Finding the share of Se replaced by S at which Se (P3_221) reaches a chosen density

The aim here is to find the share of Se replaced by S at which the density of Se (P3_221) reaches 2.86 g/cm³, within 0.20 g/cm³. This is done with calculations using PBE+D3(BJ) in VASP 6.6.1. Only a fixed set of settings is available for the runs, namely 0, 33.3, 44.4, 77.8 and 100 %.

The value at 44.4 %, the first setting tried, is 4.02 g/cm³. The value is above the target. Since a single run does not show the direction, a second run at 100 % is needed, and it gives 2.23 g/cm³. A linear estimate from the last two runs gives about 80 %. The next run is therefore made at 77.8 %, the nearest available setting, and gives 2.95 g/cm³. The result is within the tolerance, so the search is complete after three runs.